Tuning the lattice parameter b of LaS (rock salt) by share of La replaced by Sc

Using PBE in CP2K, we look for the share of La replaced by Sc at which the lattice parameter b of LaS (rock salt) comes to 3.89 Å, with a tolerance of 0.02 Å. Only the settings 0, 33.3, 66.7 and 100 % are open to us for calculations.

At 33.3 %, our first run yields 4.04 Å.

We are above the target but cannot yet tell which way to go, so we run at 66.7 % as well. This gives 3.88 Å.

The search stops here, with two runs in total, because this value matches 3.89 Å closely enough.